Using PET-MAD-S 1.6 in UPET, we look for the pressure that brings the lattice parameter c of KAg2PS4 (I-42m) to 7.69 Å, within 0.04 Å. Keep in mind that the settings are fixed in advance. Only 0, 2, 4 and 6 GPa can be used.

We start at 2 GPa. This gives 7.95 Å. At this point the value is too high. It is known that pressure usually shortens the lattice parameters, so the search moves to 6 GPa. The result there is 7.47 Å. Following a straight line through the last two points, the target should lie near 4.2 GPa. So the next run is at 4 GPa, the closest setting, and gives 7.69 Å. This is within the tolerance, so the search ends after three runs.